### Screening of crystals that contain oxygen for effective electron mass

Which of 9 crystals that contain oxygen has an effective electron mass of 0.728 mₑ, within 0.010 mₑ? The effective electron mass is calculated for one candidate at a time with PW91 in FLEUR. Before these calculations, the structures were relaxed with r2SCAN.

Earlier calculations give the following band gaps for the candidates.

| candidate | structure | band gap (eV) |
|---|---|---|
| La2ScAlO6 | I4/m | 3.6 |
| ZrTiSn2O6 | Fm-3m | 1.8 |
| CaZrO3 | cubic perovskite | 3.3 |
| SrZrO3 | cubic perovskite | 3.4 |
| PbZrO3 | cubic perovskite | 2.4 |
| BaHfSO2 | P4/mmm | 2.1 |
| BaZrO3 | cubic perovskite | 3.2 |
| MgZrO3 | cubic perovskite | 0.8 |
| BaSrO4 | P4/mmm | 2.6 |

The choice is guided by earlier results for crystals that contain oxygen, in which the effective electron mass is mostly larger where the band gap is larger.

For BaHfSO2, the first candidate, the effective electron mass comes out as 0.402 mₑ.

To raise the result, La2ScAlO6, with a larger band gap of 3.6 eV, is calculated next: 0.730 mₑ.

This meets the target of 0.728 mₑ within the tolerance, so the crystal is the one looked for.